## Finding the share of Si replaced by Sn that gives Si3Ge3N8 (Pm) the wanted formation energy

We want the share of Si replaced by Sn at which Si3Ge3N8 (Pm) has a formation energy of -0.62 eV/atom, within 0.04 eV/atom. The calculations for this are done with MACE-MPA-0 in MACE. Only the settings 0, 33.3, 66.7 and 100 % can be used for the runs, so we have to pick from this list.

The calculation at 33.3 % comes first and gives -0.35 eV/atom.

This value is above the target. With only one run, we cannot yet tell which direction helps, so we try 0 % next and get -0.63 eV/atom.

That is close enough to the target of -0.62 eV/atom, so the search stops here after two runs.